### Mg3ZnO4 (P4/mmm): maximum zone-centre phonon frequency without LO shift against pressure

For Mg3ZnO4 (P4/mmm), the maximum zone-centre phonon frequency without LO shift is to be brought to 655.6 cm⁻¹ within 3.0 cm⁻¹ by choosing the pressure. Runs use PBEsol in the unnamed code. The choice is restricted to 0, 5, 10 and 20 GPa.

The first run, at 0 GPa, gives 597.0 cm⁻¹. The first run used the setting at one end of the range, and its value was too low. Only settings on one side remain, so 10 GPa is next. It gives 629.3 cm⁻¹. Drawing a straight line through the last two results puts the target near 18.1 GPa. At 20 GPa, the nearest available, the value is 657.2 cm⁻¹. That meets the target of 655.6 cm⁻¹ within the tolerance, so no further runs are needed.